The task: find which of 11 point defects in crystals that contain germanium reaches a substitution energy of −2.2 eV, within 0.1 eV, calculating one candidate at a time with LDA in VASP.

For each candidate, the change in volume per atom is known from earlier calculations:

| candidate | crystal structure | defect | change in volume (%) |
|---|---|---|---|
| Ge5Sn | P3m1 | Mn-doped, cell of 24 atoms | −3.30 |
| SiGe4Sn3 | P-43m | Al-doped, cell of 32 atoms | −1.24 |
| Si2GeSn | P3m1 | As-doped, cell of 32 atoms | 0.13 |
| Ge3Sn3N8 | Pm | Al-doped, cell of 28 atoms | −2.01 |
| Zn2GeSnO6 | R3 | Ga-doped, cell of 40 atoms | 0.59 |
| GeO2 | P4_2/mnm | Sn-doped, cell of 48 atoms | 1.73 |
| SrLi2GeS4 | I-42m | Sb-doped, +0.8% biaxial strain in the (001) plane, cell of 32 atoms | 1.49 |
| SiGeSn2O8 | C2/m | In-doped, cell of 36 atoms | 0.95 |
| Mg2SiGeN4 | Pc | C-doped, cell of 32 atoms | 1.17 |
| Ge3Sn | R3m | Si-doped, +0.5% biaxial strain in the (0001) plane, cell of 28 atoms | −0.25 |
| HfGeO4 | Cmmm | In-doped, cell of 24 atoms | 4.10 |

Among point defects in crystals that contain germanium, a larger change in volume per atom mostly goes with a higher substitution energy, according to earlier results. The search uses this.

The first candidate is Ga-doped Zn2GeSnO6, with a substitution energy of 0.4 eV. This is above the target. A candidate with a smaller change in volume per atom should help, and Al-doped Ge3Sn3N8 has one, at −2.01 %. Its result is −2.2 eV. Being close enough to −2.2 eV, this crystal ends the search.